At which pressure does the lattice parameter a of NiRuSi4 (R-3m) reach 3.846 Å, to within 0.005 Å? Calculations with PBEsol in VASP 6.6.1 are used to find out. Runs are possible at 0, 3, 6 and 9 GPa and at no other settings.

At 9 GPa, the starting point, the result is 3.792 Å. As things stand the result is too low. We know that pressure usually shortens the lattice parameters, and this points towards 6 GPa. That setting gives 3.813 Å. Drawing a straight line through the last two results, we expect the target at about 1.3 GPa. The nearest setting we can use is 0 GPa. It gives 3.862 Å. From the last two runs, a linear estimate places the target near 2.0 GPa. The run at 3 GPa, the nearest available, yields 3.836 Å. Since 0 GPa and 3 GPa are adjacent settings whose results lie on opposite sides of 3.846 Å, and neither is close enough, no setting satisfies the tolerance. The best available is 3 GPa, which gives 3.836 Å. Linear interpolation suggests the target would lie at about 1.8 GPa.